This section determines the strain along [010] under uniaxial stress for which PtRh2Mo (Pmm2) has a density of 14.25 g/cm³, with a tolerance of 0.01 g/cm³. The calculations were done with SIESTA at the vdW-DF-C09 level. Settings other than 0, +0.75, +1.5 and +2.25 % cannot be run.

A first calculation at 0 % yields 14.39 g/cm³. The current result is too high. Since stretching a crystal usually lowers its density, the next run uses +0.75 %, on the side this indicates. It gives 14.34 g/cm³. A straight line through the last two runs reaches the target at about +2.10 %. The nearest available setting is +2.25 %, which gives 14.25 g/cm³. The deviation from the target is within the tolerance, which ends the search.